Which of the crystals of two elements has the desired density

The target is a density of 4.709 g/cm³, with a tolerance of 0.200 g/cm³, and the candidates are 11 crystals of two elements. Their density is calculated one by one with PW91 in VASP 6.6.1.

The table below lists the candidates together with their mean atomic mass, which is already known.

```
candidate    structure  mean atomic mass (u)
ScGa3       Cu3Au type                    64
ScS          rock salt                    39
BeTe       zinc blende                    68
BaO2            I4/mmm                    56
CuPt            P4/nmm                   129
InP        zinc blende                    73
RhO2          fluorite                    45
InAs          wurtzite                    95
LiHg         CsCl type                   104
CsMg3             Pmm2                    51
MoTe2         P6_3/mmc                   117
```

Earlier results for crystals of two elements indicate that a higher mean atomic mass mostly goes together with a higher density. The choice of candidates was based on this.

The search begins with CsMg3, for which the calculation gives 2.250 g/cm³.

This is too low, so a crystal with a higher mean atomic mass is tried next: InP, whose mean atomic mass is 73 u. It gives 4.580 g/cm³.

The result agrees with the target of 4.709 g/cm³ within the tolerance, and the search among the crystals ends here.